For CdS2 (Pa-3), the strain along [111] under uniaxial stress is sought at which the band gap comes to 1.48 eV (within 0.01 eV). Calculations with r2SCAN in Quantum ESPRESSO 7.5 were used for this. The crystal structures had been relaxed beforehand with PBEsol, a different method from the one used here. The available settings are limited to 0, +1, +2 and +3 %.

The initial run was done at 0 % and yields 1.52 eV.

+1 % was taken next, giving 1.48 eV. This follows because the first run, made at an extreme setting, was too high, so only settings on one side were left.

With this, the tolerance is satisfied and the search was stopped.